## Selection among crystals that contain lithium of a crystal with a prescribed band gap

It is asked which of 14 crystals that contain lithium has a band gap of 2.22 eV, within 0.10 eV. The band gap is calculated with PBEsol in CP2K 2026.2 for one candidate at a time. Relaxation of the crystal structures had been carried out with PBE before the present calculations were made.

For all candidates the mean atomic mass is known in advance. The values are given in the following table.

```
candidate     structure  mean atomic mass (u)
Li6TeO6             R-3                    20
BaSrLi8B4O12       Cmmm                    20
LiC                Immm                     9
Li3AuBr4         I4/mmm                    67
Li2NbOsO6            R3                    39
Li8WO6              R-3                    22
LiTa2HO6             R3                    47
NaLiNbSe2          P3m1                    56
LiV2HO6              R3                    21
LiNb2HO6             R3                    29
SrLi8CdB4O12       P2/m                    19
Li6WSiTe8         P-42m                    80
LiTiO2         I4_1/amd                    22
LiAg3Cl4           C2/m                    59
```

The choice is guided by a trend seen in earlier results for crystals that contain lithium: among them, a higher mean atomic mass mostly goes with a smaller band gap. The search begins with LiTiO2, and its band gap is found to be 0.00 eV. A crystal with a lower mean atomic mass is needed because the last value is too low. The choice falls on LiC (mean atomic mass 9 u), which gives 3.27 eV. A straight line through the last two points meets the target at a mean atomic mass of about 13 u. The candidate nearest to this among those left is SrLi8CdB4O12 (19 u), which gives 3.43 eV. Against the expectation from the rule of thumb, the value for SrLi8CdB4O12 lies further from the target. It follows that the mean atomic mass is not all that matters, and further candidates are examined. A crystal with a higher mean atomic mass is needed because the last value is too high. The choice falls on LiV2HO6 (mean atomic mass 21 u), which gives 2.17 eV. With this, the crystal that was sought has been found.